I want to know at which share of As replaced by P the mean nearest-neighbour distance of TaVSi2As2 (P4mm) reaches 2.515 Å, within 0.004 Å. I answer this with HSE06 calculations in the unnamed code. The available runs cover 0, 25, 50, 75 and 100 % and nothing in between.

The run at 100 % comes out at 2.467 Å. My first run used a setting at one end of the available range, and the value came out too low. That left only the settings on one side. I ran 75 % next, and it gave 2.489 Å. A straight line through the last two runs reaches the target at about 45 %. The nearest setting available is 50 %, which gives 2.512 Å. This lies close enough to the target of 2.515 Å, and I stopped after three runs.

I list the runs below in the same order as I carried them out.

```
share replaced (%)	mean nearest-neighbour distance (Å)
100	2.467
75	2.489
50	2.512
```